CdRh2Pb3 (Fmm2): setting the lattice parameter a by share of Pb replaced by Ge

For CdRh2Pb3 (Fmm2), runs with PBE in VASP 6.6.1 search for the share of Pb replaced by Ge that brings the lattice parameter a to 5.5978 Å, within 0.0100 Å. At settings other than 0, 33.3, 66.7 and 100 %, no runs can be done.

The search begins at 66.7 %, with a result of 5.6800 Å. That is too high, and one run does not show which way to go, so a second run follows at 0 %. It gives 5.8665 Å. From the last two results, a straight line suggests roughly 96 %. The nearest choice is 100 %, which gives 5.5953 Å. This falls within the tolerance, so the search for 5.5978 Å ends with three runs.